In this exercise we search among 11 crystals of two elements for one whose volume per atom is 35.0 Å³ within 0.8 Å³. Each candidate is calculated in turn with BLYP+D3 in VASP. Each candidate is listed below together with its mean atomic mass, which is known beforehand.

```
candidate    structure  mean atomic mass (u)
BeTe       zinc blende                    68
TlF               Fmmm                   112
Al2O3              R-3                    20
YSb          rock salt                   105
ScF3         ReO3 type                    25
TiS3            P2_1/m                    36
BaO2            I4/mmm                    56
CdTe       zinc blende                   120
HfO2            P2_1/c                    70
GaP           wurtzite                    50
TiTe         rock salt                    88
```

For crystals of two elements, earlier results indicate that mean atomic mass and volume per atom mostly rise together: those with a higher mean atomic mass tend to have a larger volume per atom. We let this steer the search. For ScF3, our first candidate, the result is 16.9 Å³. That falls short, so we pick a candidate with a higher mean atomic mass, namely YSb (105 u), which yields 30.5 Å³. Since the result is too low, we choose CdTe, whose mean atomic mass of 120 u is higher. The calculation gives 35.4 Å³. We have therefore found the crystal we were looking for, after three runs in total.